### Searching crystals of three elements for a target minimum direct gap

Using optB88-vdW in Quantum ESPRESSO 7.5, we look through 13 crystals of three elements one by one for a minimum direct gap of 0.85 eV, within 0.10 eV. The geometries used here come from an earlier relaxation with r2SCAN. Below, each candidate is listed with its known mean atomic mass.

| candidate | structure | mean atomic mass (u) |
|---|---|---|
| CaCN2 | R-3m | 20 |
| Zn2CdTe3 | Cmc2_1 | 104 |
| Ag3SBr | R32 | 87 |
| Zn4BeSe5 | I-4 | 67 |
| Cs2PtCl6 | Fm-3m | 75 |
| MgCN2 | R-3m | 16 |
| BaCu2O2 | I4_1/amd | 59 |
| Ag3SBr | Fmm2 | 87 |
| SrCu2O2 | I4_1/amd | 49 |
| Zn2CdS3 | Cmc2_1 | 57 |
| BeCd4Se5 | I-4 | 85 |
| Cs2ZrCl6 | Fm-3m | 63 |
| Mg4BeSe5 | I-4 | 50 |

Earlier results for crystals of three elements show that those with a higher mean atomic mass mostly have a smaller minimum direct gap, which guides the choice.

1. The search begins with Ag3SBr (R32), giving 0.96 eV.
2. The result is too high. Choosing a higher mean atomic mass, we take Zn2CdTe3, whose mean atomic mass is 104 u, and get 0.91 eV.

This crystal is the one sought, which ends the search after two runs.